This experiment determines, with PBEsol in GPAW, the share of In replaced by Pd at which InCoCuAg (P3m1) has a formation energy within 0.002 eV/atom of 0.186 eV/atom. Calculations can be carried out at the following settings only: 0, 33.3, 66.7 and 100 %.

Starting at 100 %, the calculation yields 0.284 eV/atom. The first run used an end setting of the range and its result was too high, so only settings on one side remain. The next is 33.3 %, which gives 0.186 eV/atom. The value is within the tolerance, which ends the search after two runs.